For Zr3N2O3 (Cmcm), the biaxial strain in the (001) plane is varied until the mean nearest-neighbour distance is 2.137 Å within 0.002 Å. All runs use PBE in VASP 6.6.1. Runs are possible only at the following settings: -1.2, 0, +1.2 and +2.4 %.

The first run, at 0 %, gives 2.116 Å.

The current value is too low. It is known that stretching a crystal usually moves its atoms apart. The next setting is therefore +1.2 %, giving 2.138 Å. That is close enough to the target, so the search stops here.